Among 8 crystals of space group I4/mcm, one with a density of 7.347 g/cm³ to within 0.300 g/cm³ is sought. Each candidate in turn is calculated with PET-OMat-S in UPET.

The following table gives the known mean atomic mass of every candidate.

| candidate | mean atomic mass (u) |
|---|---|
| RhPb2 | 172.44 |
| RbInTe2 | 113.87 |
| Sr5Si3 | 65.29 |
| InTlTe2 | 143.60 |
| Zr2Ni | 80.38 |
| FeSn2 | 97.75 |
| InTe | 121.21 |
| W5Ge3 | 142.14 |

The choice of candidates rests on earlier results for crystals of space group I4/mcm: in these, a higher mean atomic mass usually comes with a higher density.

1. FeSn2 is taken first, with a result of 8.455 g/cm³.
2. This is too high, so a crystal with a lower mean atomic mass comes next: Zr2Ni, with a mean atomic mass of 80.38 u. It gives 7.234 g/cm³.

This crystal meets the target, and the search ends after two runs.